To find a minimum optical phonon frequency of 156.88 cm⁻¹ within 5.00 cm⁻¹ among 12 crystals of space group C2/m, we calculated the candidates one at a time with PBE in VASP 6.6.1. From earlier calculations, the candidates have the following values of bulk modulus:

| candidate | bulk modulus (GPa) |
|---|---|
| LiPbIO | 17.13 |
| Zr3GeO8 | 193.18 |
| Mg4SiSnO8 | 143.73 |
| Na3Ag2Cl5 | 30.22 |
| Mg4HfSiO8 | 145.79 |
| Al5Ag | 81.99 |
| YScIn2N4 | 165.09 |
| AlGaO3 | 168.70 |
| Al2O3 | 185.66 |
| WSi3O8 | 263.27 |
| InCu7O4 | 80.28 |
| Sc5AlN6 | 202.60 |

Since earlier results for crystals of space group C2/m show a higher bulk modulus mostly going with a higher minimum optical phonon frequency, the search follows that pattern when choosing candidates.

First up is LiPbIO. Its minimum optical phonon frequency comes out at 31.47 cm⁻¹. The result is below the target, so the next candidate should have a higher bulk modulus. Zr3GeO8, with 193.18 GPa, comes out at 61.10 cm⁻¹. That is too low, so next comes a crystal with a higher bulk modulus: WSi3O8, at 263.27 GPa. It gives 169.23 cm⁻¹. Too high. We move to a lower bulk modulus and try Sc5AlN6 (202.60 GPa), which gives 159.30 cm⁻¹. That fits, so the search stops with this crystal.